Aim: find the biaxial strain in the (001) plane at which Li2S (antifluorite) has a minimum optical phonon frequency of 352.50 cm⁻¹, within 2.00 cm⁻¹. Calculations with PBEsol in Quantum ESPRESSO. The calculations can be done at -2, -1, 0, +1 and +2 % and at no other settings.

At 0 % the first run gives 334.94 cm⁻¹. Result too low, direction unknown from one point. Run at +2 % gives 314.59 cm⁻¹. The last two runs, joined by a straight line, put the target near -1.7 %. At -2 %, the nearest setting, the result is 351.82 cm⁻¹. The target was 352.50 cm⁻¹, and this result is within tolerance. Done.